The task is to find, among 14 crystals of space group P6_3/mmc, a crystal with a density of 4.683 g/cm³ give or take 0.400 g/cm³. We work through the candidates one by one, using PBEsol+D3(BJ) in VASP 6.6.1.

The mean atomic mass of the candidates is already available and is listed here.

| candidate | mean atomic mass (u) |
|---|---|
| TaS2 | 81.7 |
| InSe | 96.9 |
| MoS2 | 53.4 |
| Li | 6.9 |
| Al | 27.0 |
| Mg | 24.3 |
| BN | 12.4 |
| WSe2 | 113.9 |
| SrO | 51.8 |
| MoTe2 | 117.0 |
| Tc | 97.0 |
| In2Sb | 117.1 |
| Ag | 107.9 |
| Ni2Si | 48.5 |

We can use what earlier results tell us about crystals of space group P6_3/mmc. In these, the ones with a higher mean atomic mass mostly also have a higher density, and this steers the search. First up is MoS2. Its density is 5.422 g/cm³. We are too high, which points to a crystal with a lower mean atomic mass. With 51.8 u, SrO fits, and it gives 4.412 g/cm³. This is the crystal we were looking for.